We look for the share of Al replaced by Sc at which the longitudinal speed of sound of AlN (zinc blende) reaches 7.9 km/s within 0.1 km/s, and answer this with LDA calculations in CP2K. The available settings are 0, 25, 50, 75 and 100 %, and no others.

At 75 %, the first run yields 8.2 km/s. This lies above the target, and a single run does not show which way to go, so we make a second run at 25 %, which gives 9.4 km/s. The last step goes the wrong way, so we turn to 100 %, on the other side, and obtain 7.9 km/s. This is close enough to the target of 7.9 km/s, which ends the search after three runs.